Among 14 films with (111) faces, we looked for one with a surface energy of 1.268 J/m², allowing 0.060 J/m², and evaluated the candidates one by one with r2SCAN in VASP.

The table below lists the mean nearest-neighbour distance of each candidate, as known from earlier calculations.

```
candidate      crystal structure    film  mean nearest-neighbour distance (Å)
Ni3Sn(111)            Cu3Au type   8.5 Å                               2.5294
Cs2ZrI6(111)               Fm-3m  13.3 Å                               3.1394
Al2Cu(111)          antifluorite  13.2 Å                               2.4546
Pd3Sn(111)            Cu3Au type  11.5 Å                               2.8037
Ni2Si(111)          antifluorite   6.1 Å                               2.2370
SrF2(111)               fluorite   9.9 Å                               2.4956
CdF2(111)               fluorite   9.3 Å                               2.3407
HgPt3(111)            Cu3Au type   9.3 Å                               2.7906
Cu3Au(111)            Cu3Au type   4.3 Å                               2.5684
Al(111)                      fcc  14.0 Å                               2.8210
Rb2SbCl6(111)              Fm-3m  11.7 Å                               2.7353
Mg2Si(111)          antifluorite   3.7 Å                               2.6921
Ni3Ge(111)            Cu3Au type   6.1 Å                               2.4648
Ba(111)                      fcc   7.1 Å                               4.3971
```

Among films with (111) faces, a larger mean nearest-neighbour distance has mostly gone with a lower surface energy in earlier results, and this guides which candidate to try.

For Al2Cu(111), the first candidate, the surface energy is 1.406 J/m². The value is above the target, and the next candidate therefore has a larger mean nearest-neighbour distance. For Cu3Au(111), with 2.5684 Å, the result is 1.270 J/m². That is close enough to the target, 1.268 J/m², and the search ends with this crystal after two runs.